# Screening crystals that contain selenium for a target density

This memo reports a search among 11 crystals that contain selenium for one with a density of 3.8 g/cm³, to within 0.1 g/cm³. Candidates are calculated one after another with PBEsol using the unnamed plane-wave code.

Listed below is the mean atomic mass of each candidate, known in advance.

| candidate | mean atomic mass (u) |
|---|---|
| InSe (P3m1) | 97 |
| Cu2Se (antifluorite) | 69 |
| CaTiSe3 (cubic perovskite) | 65 |
| Cu2ZnSnSe4 (I-4) | 78 |
| ZnSe (zinc blende) | 72 |
| GaAgSe2 (chalcopyrite) | 84 |
| CaSe (I4/mmm) | 60 |
| TaSe2 (CdI2 type) | 113 |
| In2Ni3Se2 (R-3m) | 81 |
| SnSe (GeS type) | 99 |
| InSe (P2/m) | 97 |

As earlier results for crystals that contain selenium show, a higher mean atomic mass usually means a higher density. Candidates are chosen with this in mind. InSe (P3m1) was calculated first and gives 5.4 g/cm³. Too high. Moving to a lower mean atomic mass, the next candidate is Cu2ZnSnSe4 (78 u), which gives 5.8 g/cm³. Cu2ZnSnSe4 goes against the rule of thumb, showing that mean atomic mass does not fully determine the result. Further candidates follow. With the result too high, the search moves to CaSe, whose mean atomic mass is 60 u, a lower value. It yields 3.8 g/cm³. The crystal meets the requirement, so no further candidates are checked. Total: three runs.